Calculations with SevenNet-0, performed in SevenNet 0.13.0, are used to determine the pressure at which the density of FeCoNi2 (F-43m) equals 8.965 g/cm³ to within 0.030 g/cm³. Within this study, a crystal can be evaluated at 0, 3, 6 and 9 GPa only.

Starting at 0 GPa, one obtains 8.778 g/cm³. So far the value is too low. It is known that pressure raises the density. The search therefore moves to 3 GPa, and the result is 8.976 g/cm³.

The target of 8.965 g/cm³ is thereby met within the tolerance, and the search stops here. Exactly 8.965 g/cm³ would, by interpolation between the runs, correspond to a setting of about 2.83 GPa.